Search over pressure for a chosen density of IrMoO6 (P4/mmm)

The density of IrMoO6 (P4/mmm) depends on the pressure. The aim is a value of 5.95 g/cm³, within 0.03 g/cm³. The runs use PET-OMat-S in UPET. Calculations are available only at 0, 5, 10 and 20 GPa.

Run 1 is at 0 GPa and gives 5.82 g/cm³.
A result that is too low calls for a change of setting. The change is chosen because pressure raises the density. 10 GPa is taken next. It yields 6.09 g/cm³.
The last two runs define a straight line. It meets the target at about 4.8 GPa. The next run is at 5 GPa, the nearest available setting, and gives 5.96 g/cm³.
The result matches the target of 5.95 g/cm³ within the tolerance. No further run is needed.